Worked example: searching films that contain oxygen for a given electron affinity

The task is to find, among 12 films that contain oxygen, a crystal whose electron affinity is 2.858 eV within 0.100 eV. Each candidate is computed in turn with PW91 in SIESTA. All geometries come from an earlier relaxation with PBE.

For each candidate, the band gap from earlier calculations is listed here.

| candidate | crystal structure | film | band gap (eV) |
|---|---|---|---|
| Ta2O5(010) | Pmmn | 6.6 Å | 1.77 |
| Lu2Si2O7(110) | C2/m | 15.9 Å | 4.19 |
| Mg5ZnO6(100) | C2/m | 4.5 Å | 0.56 |
| Ga2O3(100) | C2/m | 12.1 Å | 1.88 |
| GeSnO4(010) | Cmmm | 13.3 Å | 0.72 |
| Li3Al2GaO6(10-10) | P31m | 9.3 Å | 1.96 |
| HfVO4(010) | Pc | 4.9 Å | 0.27 |
| NbBO4(110) | I4_1/amd | 4.4 Å | 2.37 |
| LiAlO2(001) | P4_12_12 | 9.4 Å | 3.80 |
| BaAu2PbO4(010) | C2/m | 3.8 Å | 0.58 |
| CsClO3(100) | Pmn2_1 | 9.8 Å | 5.18 |
| Ti2N2O(010) | Cmc2_1 | 12.1 Å | 1.94 |

Among films that contain oxygen, earlier results show that the electron affinity is mostly smaller where the band gap is larger. This rule guides the search.

For GeSnO4(010), the first candidate, the result is 6.664 eV. Too high, then. Next is Lu2Si2O7(110), whose band gap of 4.19 eV is larger, and it yields 2.350 eV. The last two results, joined by a straight line, point to a band gap of about 3.78 eV. Nearest among those left is LiAlO2(001) (3.80 eV), which yields 2.592 eV. Too low, then. Next is NbBO4(110), whose band gap of 2.37 eV is smaller, and it yields 5.412 eV. Here the search ends without a result. By the rule that guided it and the outcome of the four runs, the wanted band gap lies between 2.37 eV and 3.80 eV. Since none of the untried candidates falls in that interval, there is nothing left to compute. The closest value obtained was 2.592 eV, for LiAlO2(001).